Setting the strain normal to the plane of Ba2HfTiO6 (P4/mmm) by biaxial strain in the (100) plane

At which biaxial strain in the (100) plane does the strain normal to the plane of Ba2HfTiO6 (P4/mmm) reach -0.7 %, within 0.1 %? PBEsol calculations in the unnamed code answer this. Calculations are available only at -1.6, -0.8, +0.8 and +1.6 %.

The search starts at +1.6 %, which gives -1.0 %. It is known that a crystal that is stretched in a plane usually gets thinner across it. The value so far is too low, so the search continues with -0.8 %, which yields 0.5 %. By a linear estimate the target lies at about +1.12 %. The run at +0.8 %, the nearest setting, gives -0.5 %. Between +0.8 % and +1.6 % the result crosses -0.7 %, yet neither setting falls within tolerance. The nearer of the two is +0.8 %, giving -0.5 %. Interpolating linearly between them gives about +1.12 % for the target.

The complete list of runs, in the sequence they were carried out, is given here.

| strain (%) | normal strain (%) |
|---|---|
| 1.6 | -1.0 |
| -0.8 | 0.5 |
| 0.8 | -0.5 |